# Reaching a target mean nearest-neighbour distance in Ti5Ta3Si8 (Pmm2) by varying the share of Ti replaced by Hf

The aim is to find the share of Ti replaced by Hf at which the mean nearest-neighbour distance of Ti5Ta3Si8 (Pmm2) reaches 2.6487 Å, within 0.0020 Å. Calculations with PBE in the unnamed plane-wave code are used to answer this. Runs can be performed at 0, 20, 60, 80 and 100 %, and at no settings in between.

A first calculation at 80 % returns 2.6379 Å. The result falls short of the target, and one run is not enough to tell which way to go. At 20 %, the second run yields 2.6090 Å. The direction of the last step was wrong. Going to 100 %, on the other side, gives 2.6474 Å. This meets the target of 2.6487 Å within the tolerance, so the search stops after three runs.

The runs discussed above are summarized below, listed in the sequence in which they were made.

| share replaced (%) | mean nearest-neighbour distance (Å) |
|---|---|
| 80 | 2.6379 |
| 20 | 2.6090 |
| 100 | 2.6474 |